Which crystal, of 8 crystals of space group R-3m that contain selenium, reaches a maximum zone-centre phonon frequency without LO shift of 249.96 cm⁻¹, within 7.00 cm⁻¹? Candidates are calculated singly with PBE+D3 in CP2K.

The table lists the mean nearest-neighbour distance of each candidate, taken from earlier calculations.

| candidate | mean nearest-neighbour distance (Å) |
|---|---|
| P2Se3 | 2.5730 |
| Sb2TeSe2 | 2.9111 |
| Al2TeSe2 | 2.5812 |
| Sb2Se3 | 2.8636 |
| Bi2Se3 | 2.9271 |
| In2Se3 | 2.7374 |
| As2Se3 | 2.6761 |
| LiSbSe2 | 2.8258 |

The choice is guided by earlier results for crystals of space group R-3m that contain selenium: where the mean nearest-neighbour distance is larger, the maximum zone-centre phonon frequency without LO shift is mostly lower.

Starting with Sb2Se3 gives 205.54 cm⁻¹. That is too low, so the next candidate has a smaller mean nearest-neighbour distance: In2Se3, at 2.7374 Å. It gives 196.63 cm⁻¹. In2Se3 goes against the rule of thumb: its result lies further from the target. The mean nearest-neighbour distance alone does not decide. The search goes on. Since the value is too low, Al2TeSe2 is tried next for its smaller mean nearest-neighbour distance of 2.5812 Å. It gives 352.33 cm⁻¹. Linear estimate: a mean nearest-neighbour distance of about 2.6839 Å. Nearest remaining candidate: As2Se3, at 2.6761 Å. Result: 250.66 cm⁻¹. This is the crystal that was looked for, so the search ends.